To find which of 11 crystals that contain silver came to a Fermi velocity of 11.151 ×10⁵ m/s, within 0.300 ×10⁵ m/s, candidates were calculated singly in VASP with PBE. Below, each candidate is listed with its mean nearest-neighbour distance, taken from earlier calculations.

| candidate | mean nearest-neighbour distance (Å) |
|---|---|
| CdAg2Sn (P3m1) | 2.95 |
| Ag2RhRu (P4/mmm) | 2.70 |
| InAg2Sn (P4/mmm) | 3.12 |
| AlFeNiAg (F-43m) | 2.62 |
| Zn2AlAg (F-43m) | 2.77 |
| AlCuAgPt (Pmmm) | 2.67 |
| Ag2HN (R3m) | 1.66 |
| ScInAg2 (Heusler) | 2.95 |
| GaAgTeSe (P4/mmm) | 2.85 |
| NiAg2Ru (R3m) | 2.62 |
| TaAgRu2 (Heusler) | 2.73 |

The search was guided by a trend seen earlier for crystals that contain silver: where the mean nearest-neighbour distance was larger, the Fermi velocity was mostly higher as well.

The search began with AlCuAgPt, which gave 6.993 ×10⁵ m/s. The value lay below the target, so InAg2Sn, with a larger mean nearest-neighbour distance (3.12 Å), followed. It gave 10.957 ×10⁵ m/s. With this result the crystal sought was found, and no further candidates were calculated.